# Finding the biaxial strain in the (100) plane at which Ni2Cu2Ru (C2/m) reaches a wanted density

Using VASP with PBEsol, we search for the biaxial strain in the (100) plane at which the density of Ni2Cu2Ru (C2/m) equals 9.91 g/cm³, allowing 0.02 g/cm³. Runs can be performed at -3, -1.5, 0, +1.5 and +3 %, but not at any intermediate setting.

At 0 %, the first result is 10.01 g/cm³.

Given that stretching a crystal usually lowers its density, we step from a result that is too high to +3 %. There we find 9.81 g/cm³.

Drawing a straight line through the latest two points puts the target near +1.5 %. At +1.5 %, the closest setting, the result is 9.90 g/cm³.

That result meets the target of 9.91 g/cm³ within the tolerance, and we stop after three runs.